The search covers 10 crystals that contain sulfur and stops at one whose band gap is 1.650 eV, within 0.100 eV. Calculations use GAM in VASP, one candidate per run.

The table below collects the formation energy of all candidates, as obtained in earlier calculations.

| candidate | formation energy (eV/atom) |
|---|---|
| In2CuAgS4 (I-4) | −0.3708 |
| RuS2 (rutile) | 0.0652 |
| Be3CuS4 (P-43m) | −0.3028 |
| Mg6Se5S (C2/m) | −0.7285 |
| Mg4Se3S (P-43m) | −0.8712 |
| Ca2Mg4TeS5 (C2/m) | −1.0789 |
| LiIn2AgS4 (I-4) | −0.5989 |
| Sc2S3 (C2/m) | −1.4699 |
| Ga2SiS (I-42d) | −0.2315 |
| SrCa2S3 (P-3m1) | −1.8197 |

Earlier results for crystals that contain sulfur show that those with a higher formation energy mostly have a smaller band gap. The search uses this to choose the next candidate.

The first run, for Mg6Se5S, yields a band gap of 1.909 eV.

The result is too high, so the next candidate has a higher formation energy: LiIn2AgS4, with −0.5989 eV/atom. It gives 1.684 eV.

The result is close enough to the target, and the search stops at this crystal.